**Picking a crystal by its minimum direct gap: a look at crystals that contain zirconium**

Which of 8 crystals that contain zirconium has a minimum direct gap of 1.13 eV, within 0.03 eV? To find out, we calculate the minimum direct gap with HSE06 in the unnamed plane-wave code, one candidate at a time. The structures themselves were not relaxed in these calculations. That step had been done earlier with rVV10.

To guide the search, the mean atomic mass of each candidate is listed below:

```
candidate          mean atomic mass (u)
ZrHf3S8 (P-3m1)                    73.6
ZrSeS (Cm)                         67.4
ZrPt3Se4S4 (P2/m)                  93.4
Zr3Se2S4 (P-3m1)                   62.2
ZrSn3S8 (P-3m1)                    58.7
ZrPtS4 (P2/m)                      69.1
ZrSn3Se8 (P-3m1)                   89.9
ZrSnSeS3 (P3m1)                    64.2
```

The choice is guided by a pattern seen earlier in crystals that contain zirconium. Those whose mean atomic mass is higher mostly have a smaller minimum direct gap.

ZrHf3S8 goes first, and its minimum direct gap comes out at 2.31 eV. The result is above the target, so we turn to a crystal with a higher mean atomic mass, namely ZrPt3Se4S4 (93.4 u), which gives 1.13 eV. That matches the target of 1.13 eV, so this crystal is the one the search was after.